At which share of Re replaced by V would the density of AlRe3 (Fm-3m) come to 5.94 g/cm³, within 0.60 g/cm³? This was determined by PBEsol calculations in Quantum ESPRESSO. Calculations could be carried out only at 0, 33.3, 66.7 and 100 %.

The search began at 33.3 %, which gave 13.38 g/cm³.

The result was too high. With only one point, the direction was unknown, so 100 % was tried next, and it gave 5.56 g/cm³. This met the tolerance, and no further runs were needed. In total, two runs were made.